The question is at which biaxial strain in the (001) plane the in-plane stress of Sn2SeS (Pmm2) reaches -1.912 GPa, within 0.200 GPa. I answered it with PBE calculations in VASP 6.6.1. The calculations can only be done at -2, -1, +1 and +2 %. Any answer has to come from that set.

First run: +2 %, giving 1.717 GPa. As the value is too high and more stretching needs more tensile stress, the search shifts to -1 %. That run gave -0.941 GPa. From the last two runs, a linear estimate gives about -2.1 %. The next run is at -2 %, the closest setting available, and it gives -1.930 GPa. Good enough, as it's inside the tolerance, and the search ends there.